## AlN (wurtzite): adjusting strain along [11-20] under uniaxial stress to reach a set density

Goal: a density of 3.27 g/cm³ (within 0.01 g/cm³) for AlN (wurtzite), reached by changing the strain along [11-20] under uniaxial stress. Calculations were done with PBE in Quantum ESPRESSO. Only the settings -4.5, -3, -1.5 and 0 % were available for the runs.

At -3 %, the first calculation gave 3.24 g/cm³. Because stretching a crystal usually lowers its density and the last result was too low, the next setting followed directly: -4.5 %. Its run gave 3.27 g/cm³. This was within the tolerance, so the search ended after two runs.